Among 11 films that contain niobium, a crystal with a density of states near the Fermi level of 0.57 states/eV per atom (tolerance 0.02 states/eV per atom) is sought. Candidates are calculated one after the other with PBEsol using GPAW 26.7.0.

The table below lists the candidates together with their mean nearest-neighbour distance, as obtained in earlier calculations.

```
candidate,crystal structure,film,mean nearest-neighbour distance (Å)
Nb2GeS(010),Imm2,6.9 Å,2.51
TaNb3O8(010),Cmmm,10.4 Å,1.96
Nb2Mo3(001),–,"8 Å, Nb at the surface",2.69
NbAl3(100),I4/mmm,7.6 Å,2.69
NbMn(010),Cmmm,6.7 Å,2.55
NbIrSi(100),Pnma,6.4 Å,2.45
HfNbC2(10-10),R-3m,4.6 Å,2.08
NbInSi2(11-20),R3m,5.2 Å,2.52
Ta2Nb4C3(10-10),–,"8 Å, Ta at the surface",2.13
TaNb(010),Cmmm,11.6 Å,2.78
Nb2Al(11-20),P6_3/mmc,9.3 Å,2.69
```

Earlier results for films that contain niobium show that a larger mean nearest-neighbour distance mostly goes with a higher density of states near the Fermi level. This is used to guide the choice of candidates.

1. Starting with Nb2Mo3(001), the result is 1.11 states/eV per atom.
2. As the value lies above the target, HfNbC2(10-10) is selected, having a smaller mean nearest-neighbour distance of 2.08 Å. It gives 0.58 states/eV per atom.

The target, 0.57 states/eV per atom, is met by this crystal, which is therefore the one sought.